Using LDA in VASP 6.6.1, I went through 9 crystals of space group F-43m one at a time to find one with a mean nearest-neighbour distance of 2.389 Å, allowing 0.010 Å. The mean atomic mass of each candidate was already known and is listed below.

| candidate | mean atomic mass (u) |
|---|---|
| Cu2AgSn | 88 |
| TaMnAlCo | 80 |
| NaLiZn3Te4 | 82 |
| InAgAuPd | 132 |
| MnAgPtGe | 108 |
| CaMgCo4S8 | 40 |
| CuAgPdSn | 99 |
| TiNi5 | 57 |
| NiCu2Sn | 76 |

Earlier results for crystals of space group F-43m showed that those with a higher mean atomic mass mostly had a larger mean nearest-neighbour distance, so I used that to guide the choice.

The search began with NaLiZn3Te4, for which I got 2.640 Å. Since the value was too high, I went for CaMgCo4S8, with a lower mean atomic mass of 40 u. It came out at 2.270 Å. The last two points, on a straight line, pointed to a mean atomic mass of about 54 u. Among the remaining crystals, TiNi5 with 57 u was closest. It gave 2.389 Å. Since that was close enough to 2.389 Å, this crystal was the one sought.